## Adjusting the pressure to set the minimum direct gap of SrPbBr4 (P4/nmm)

We determine, through calculations with HSE06 in VASP, the pressure at which the minimum direct gap of SrPbBr4 (P4/nmm) equals 3.305 eV within 0.040 eV. All structures had previously been relaxed with r2SCAN+D3(BJ), a different method from the one used for the properties. Because the runs could be performed only at 0, 2, 4 and 8 GPa, the search for the wanted value is restricted to these settings.

Starting at 0 GPa, the calculation returns 3.831 eV. With the first run at a limit of the range and its value too high, the search could move in one direction only. It turned next to 4 GPa, and the result was 3.409 eV. Since the last change was in the right direction but too small, we go further to 8 GPa and obtain 3.190 eV. Although the results for the adjacent settings 4 GPa and 8 GPa enclose the target of 3.305 eV, both lie outside the tolerance, so the search found no suitable setting. The closest is 4 GPa, with 3.409 eV, and a straight-line estimate puts the crossing at about 5.9 GPa.